# Tuning the lattice parameter a of Si3Sn (Fmm2) by share of Si replaced by Ge

This search looks for the share of Si replaced by Ge that gives Si3Sn (Fmm2) a lattice parameter a of 4.154 Å, with a tolerance of 0.007 Å. All runs use PET-OMAD-S in UPET. Runs are available only at 0, 33.3, 66.7 and 100 %.

At 0 %, the first result is 4.004 Å. Run one, at the end of the available range, fell short of the target. This left settings on a single side only. The next choice was 66.7 %, with a result of 4.085 Å. The direction was correct, the step too short. A run at 100 % gives 4.151 Å. The value is close enough to the target, so no further run is needed. The search took three runs.